The maximum zone-centre phonon frequency without LO shift is to be 416.5 cm⁻¹, within 20.0 cm⁻¹, for one of 13 crystals that contain molybdenum. Candidates are calculated singly with SevenNet-l3i5, using SevenNet.

Earlier calculations give the volume per atom of each candidate, listed below.

```
candidate,structure,volume per atom (Å³)
W2MoSi5Ge,Cm,13.995
NbMo3,P2/m,16.424
NbMo3CN3,P3m1,10.562
HfMoN2,C2/m,11.159
Ta2Mo3C5,P-6m2,10.788
MoP,NiAs type,14.458
ZrNi6Mo,Pmm2,12.482
HfTi3MoN5,R3m,10.241
Cu2Ir2W3Mo,Pm,14.692
NbMo3N4,Pm-3m,10.466
ZrVMo2,P2/m,16.660
Al10WMo,P312,15.472
ZrPd6Mo,Pmm2,16.010
```

In earlier results for crystals that contain molybdenum, the volume per atom and maximum zone-centre phonon frequency without LO shift mostly move in opposite directions, a larger volume per atom going with a lower maximum zone-centre phonon frequency without LO shift. This shapes the choice.

1. We begin with NbMo3, which gives 230.6 cm⁻¹.
2. The value is too low. Moving to a smaller volume per atom, W2MoSi5Ge (13.995 Å³) gives 467.9 cm⁻¹.
3. The linear estimate for the volume per atom is about 14.521 Å³. The nearest candidate left is MoP (14.458 Å³), giving 404.0 cm⁻¹.

That matches the target within the tolerance, and the search is complete after three runs.